Looking for a target effective electron mass among crystals of four elements

Goal: among 13 crystals of four elements, find one whose effective electron mass is 0.66 mₑ, allowing 0.02 mₑ either way. We run GLLB-SC in GPAW 26.7.0 for one candidate at a time. These calculations start from structures that had already been relaxed with rev-vdW-DF2. Earlier calculations give the minimum direct gap for each candidate:

| candidate | structure | minimum direct gap (eV) |
|---|---|---|
| PdPtSe2S2 | Pc | 1.24 |
| TiSn2SeS5 | P3m1 | 0.72 |
| GaB3P2N2 | P3m1 | 0.33 |
| PbBi2Sb2Te7 | P3m1 | 0.52 |
| GeSnBi4Se8 | C2/m | 0.70 |
| Ge8TeSe4S3 | Pm | 1.29 |
| Mo4TeSe4S3 | Pm | 1.49 |
| PtSn2SeS5 | P3m1 | 1.86 |
| Ge2Pb2TeSe3 | Pm | 1.00 |
| MgGeSn2O4 | Cm | 3.60 |
| GeBi2Sb2Se7 | P-3m1 | 0.43 |
| W2Mo2Te5S3 | Pm | 0.39 |
| SnBi2Sb2Te7 | P3m1 | 0.44 |

For crystals of four elements, earlier results suggest that the minimum direct gap and the effective electron mass tend to rise together: a larger minimum direct gap mostly means a larger effective electron mass. That guides which candidate to try.

First up is W2Mo2Te5S3, with an effective electron mass of 0.55 mₑ. The result is below the target, so we move to a larger minimum direct gap and try GeSnBi4Se8, at 0.70 eV. It gives 0.17 mₑ. GeSnBi4Se8 does not follow the rule of thumb: its result moved away from the target. So the minimum direct gap is not everything, and we continue. Since that falls short, we go for a larger minimum direct gap. PtSn2SeS5, with a minimum direct gap of 1.86 eV, gives 0.40 mₑ. To bring the value up, we choose a crystal with a larger minimum direct gap, namely MgGeSn2O4 (3.60 eV). The result is 0.66 mₑ. The result falls inside the tolerance, so this crystal is the one we were after.